### Fermi velocity of LiMg2Pt (Heusler) as a function of biaxial strain in the (111) plane

For LiMg2Pt (Heusler), the biaxial strain in the (111) plane is varied until the Fermi velocity is within 0.007 ×10⁵ m/s of 8.163 ×10⁵ m/s. The runs use PBE in GPAW. Only the following settings can be computed: -1, 0, +1 and +2 %.

The search begins at 0 %, which gives 8.223 ×10⁵ m/s. This is above the target, and one run does not show which direction lowers it, so a second run is made at +2 %. It gives 8.120 ×10⁵ m/s. A linear estimate based on the last two runs gives roughly +1.2 %. The next run uses +1 %, nearest to that, and yields 8.163 ×10⁵ m/s. This is within the tolerance, and the search ends here.